To find which of 12 crystals of space group Pm reaches an effective hole mass of 0.19 mₑ (within 0.03 mₑ), I ran PBEsol in VASP on one candidate after another. I collected the band gap of the candidates from earlier calculations in this table:

| candidate | band gap (eV) |
|---|---|
| Zn5HgSe6 | 0.6 |
| ZrSnPb2O6 | 2.5 |
| Cs2Mg2I3Br2Cl | 3.5 |
| ScAl2GaP4 | 1.4 |
| Zn4Cd4Te5Se3 | 0.5 |
| Al5InAs5P | 1.1 |
| Al2GaIn2As5 | 0.4 |
| Na2TeH2O | 1.4 |
| MnCdCu4Si2Se8 | 0.5 |
| NaTlH2O2 | 1.9 |
| NaCuH2S2 | 1.5 |
| AlIn7AsP7 | 0.6 |

Among crystals of space group Pm, a larger band gap has mostly gone with a larger effective hole mass in earlier results. I relied on that when picking candidates. For ScAl2GaP4, my first candidate, the effective hole mass is 0.76 mₑ. With the value too high, the next candidate is Al2GaIn2As5, with a smaller band gap (0.4 eV). It yields 0.09 mₑ. The value is too low, so Zn5HgSe6 is tried next for its larger band gap of 0.6 eV. It gives 0.17 mₑ. So this is the crystal I was looking for.